Calculations with PBE in VASP are used to search 15 crystals of space group P4_2/mnm for a volume per atom of 11.85 Å³, within 0.30 Å³. One candidate is calculated at a time.

For all candidates, the mean atomic mass is available in advance, as given in the following table.

```
candidate  mean atomic mass (u)
ZrCr4Si2                   50.8
Nb8Mn2Cu5                  78.1
YCr4Ge2                    63.2
HoNi4P2                    66.0
ErCo4Ge2                   78.3
Li3CuO3                    18.9
CrIn2Tl                   121.5
TbNi4P2                    65.1
TmFe4P2                    64.9
ZrCr4P2                    51.6
LuMn4As2                   77.8
ErZrZnFe2                  87.1
LuCo4Ge2                   79.4
MgF2                       20.8
MgNb2O6                    34.0
```

Among crystals of space group P4_2/mnm, a higher mean atomic mass has in earlier results mostly gone with a larger volume per atom. The choice of candidates is guided accordingly. Starting with ErZrZnFe2, the calculation yields a volume per atom of 17.61 Å³. The result lies above the target, so ZrCr4Si2 is taken next because of its lower mean atomic mass of 50.8 u. It gives 13.55 Å³. A straight line through the last two results puts the target at a mean atomic mass of about 35.6 u. Of the remaining candidates, MgNb2O6 comes nearest (34.0 u), and it gives 11.66 Å³. The crystal sought has thus been found after three runs.